This search covers 9 films that contain zinc, and the aim is an electron affinity of 3.62 eV within 0.05 eV. Candidates are calculated one by one with PBE in VASP.

Each candidate's band gap, known from earlier calculations, appears in the following table.

| candidate | crystal structure | film | band gap (eV) |
|---|---|---|---|
| Sr2ZnWO6(010) | P2_1/c | 11.4 Å | 2.19 |
| MgZn4SeS4(11-20) | R3m | 3.9 Å | 2.99 |
| ZnCdHgTe3(010) | Imm2 | 6.9 Å | 1.14 |
| Zn3TeSe2(110) | – | 12 Å, Te at the surface | 1.34 |
| Zn4CdSe5(100) | I-4m2 | 4.1 Å | 2.11 |
| Zn2CdO3(010) | Imm2 | 10.2 Å | 0.80 |
| Zn2CdSe2S(010) | Cm | 4.1 Å | 2.28 |
| Mg2ZnO3(010) | Immm | 4.3 Å | 2.25 |
| ZnHg2Te3(010) | Imm2 | 13.7 Å | 0.53 |

In earlier results for films that contain zinc, the electron affinity is mostly smaller where the band gap is larger. This is used to choose the next candidate. For ZnCdHgTe3(010), the first candidate, the electron affinity comes out as 3.97 eV. This is too high, so a crystal with a larger band gap is next: Zn3TeSe2(110), with 1.34 eV. It gives 3.78 eV. The value lies above the target, so the search turns to a larger band gap and takes Zn4CdSe5(100), at 2.11 eV. This gives 3.58 eV. Its value matches the target of 3.62 eV within the tolerance, so the search ends here.